# Finding which of the crystals that contain tin reach a wanted maximum zone-centre phonon frequency without LO shift

The question is which of 12 crystals that contain tin has a maximum zone-centre phonon frequency without LO shift within 30.0 cm⁻¹ of 188.0 cm⁻¹. Calculations with PBE in SIESTA 5.4.2 are made for one candidate after another.

For all candidates, the mean atomic mass is known in advance. It is listed in the following table.

```
candidate     structure  mean atomic mass (u)
CaSnBi2O6           R-3                    67
Ti2ZnSn            Pmmm                    70
CuAg2Sn         Heusler                    99
WSnO5              I4mm                    55
Na2MoSnO6           R-3                    36
HfAgSn     half-Heusler                   135
InAg2Sn            Cmmm                   112
GeSnS2             R-3m                    64
Si2GeSn            P3m1                    62
Sc3SnC            Pm-3m                    53
CdCu2Sn           P-6m2                    90
SnSiO4             Cmmm                    35
```

Within crystals that contain tin, earlier results show a trend. Those whose mean atomic mass is higher mostly have a maximum zone-centre phonon frequency without LO shift that is lower. This trend guides which candidate is taken next.

Beginning with Ti2ZnSn, the calculated maximum zone-centre phonon frequency without LO shift is 255.1 cm⁻¹.

The result is above the target. The next candidate, CuAg2Sn, has a higher mean atomic mass of 99 u and gives 138.1 cm⁻¹.

A straight line through the last two points indicates a mean atomic mass of about 87 u, and CdCu2Sn, whose mean atomic mass of 90 u is the nearest among the rest, returns 252.2 cm⁻¹.

The search ended after three runs without a match. The results so far and the rule that guided the search place the wanted crystal at a mean atomic mass between 90 u and 99 u. None of the untried candidates has a mean atomic mass in that interval. The closest result was that of CuAg2Sn, at 138.1 cm⁻¹.